The aim is to find, among 13 films with (111) faces, one with an ionisation energy of 9.5 eV within 0.2 eV. Candidates are calculated one by one using HSE06@PBE in GPAW. The geometries used here were obtained from an earlier relaxation with PBE. Each candidate's band gap has already been calculated. The values are summarised in the table below.

| candidate | crystal structure | film | band gap (eV) |
|---|---|---|---|
| Ca2HF3(111) | – | 13 Å, H at the surface | 5.7 |
| SrF2(111) | fluorite | 6.8 Å | 8.3 |
| Cd3Br2F4(111) | – | 10 Å, Br at the surface | 3.1 |
| K2PdCl6(111) | Fm-3m | 5.7 Å | 2.7 |
| PbF2(111) | fluorite | 13.8 Å | 5.7 |
| SrH2(111) | fluorite | 13.5 Å | 2.3 |
| Rb2TeCl6(111) | Fm-3m | 12.2 Å | 3.5 |
| Li2Te(111) | antifluorite | 11.3 Å | 3.5 |
| Li2O(111) | antifluorite | 10.7 Å | 4.3 |
| CdF2(111) | fluorite | 19.0 Å | 5.0 |
| Ca2ClF3(111) | – | 13 Å, Cl at the surface | 6.8 |
| RbKS(111) | – | 9 Å, K at the surface | 2.8 |
| Si4Cl(111) | – | 13 Å, H-capped, Cl at the surface | 1.5 |

Among films with (111) faces, a larger band gap has mostly gone with a higher ionisation energy in earlier results. The search uses this to decide which candidate to try.

1. For the first candidate, Rb2TeCl6(111), the result is 6.8 eV.
2. As the value falls short of the target, a crystal with a larger band gap is chosen next. This is Ca2HF3(111), at 5.7 eV, and the result is 6.8 eV.
3. The result lies below the target. We therefore move to a larger band gap and try SrF2(111) (8.3 eV), which gives 9.5 eV.

With this result inside the tolerance, the crystal sought has been found.